# Reaching a chosen volume per atom in InAlSb2 (P3m1) by adjusting the strain along [11-20] under uniaxial stress

Using VASP at the PBEsol level, we search for the strain along [11-20] under uniaxial stress that brings the volume per atom of InAlSb2 (P3m1) to 32.15 Å³ within 0.02 Å³. Runs are available at -1, 0, +1 and +2 % and at no intermediate values.

We start at 0 % and obtain 31.85 Å³.

Because stretching a crystal usually gives it more volume, a result that is too low points to +2 % as the next setting. This run gives 32.14 Å³. Agreement with the target of 32.15 Å³ is within the tolerance, which concludes the search after two runs.